Tuning the volume per atom of InCuH2O2 (C2) by pressure

Problem: for InCuH2O2 (C2), which pressure brings the volume per atom to 9.29 Å³ within 0.10 Å³? Each trial is a PBEsol calculation in VASP. The search is restricted to 0, 4, 8 and 12 GPa, since no other settings can be run.

Run 1, at 0 GPa, gives 11.38 Å³. With the value too high and given that pressure lowers the volume per atom, the search moves to 4 GPa. Result: 10.39 Å³. By a straight line through the last two runs, the target lies at about 8.4 GPa. Running 8 GPa, the closest available, yields 9.71 Å³. The last two runs, joined by a straight line, meet the target at about 10.5 GPa. At 12 GPa, the nearest setting, the result is 9.29 Å³. This meets the target: at 12 GPa the value is 9.29 Å³, after four runs.

The following table summarizes every run described above, in order.

```
pressure (GPa)  volume per atom (Å³)
0                              11.38
4                              10.39
8                               9.71
12                              9.29
```